At which biaxial strain in the (001) plane does the mean nearest-neighbour distance of CoNi2Si6 (Immm) reach 2.3162 Å, within 0.0007 Å? We answer this with MACE-MPA-0 calculations in MACE 0.3.16. We can only run the calculation at -1.5, -1, -0.5 and 0 %. No other settings are available.

The first setting is -1 %. It gives 2.3182 Å.

So far the result is too high. Because stretching a crystal usually moves its atoms apart, the next setting is -1.5 %. It gives 2.3145 Å.

There is no setting between -1.5 % and -1 %. The target, 2.3162 Å, falls between their results, but neither is close enough. The best we can do is -1.5 %, which gives 2.3145 Å. If the value changed linearly between the two, it would reach the target at about -1.27 %.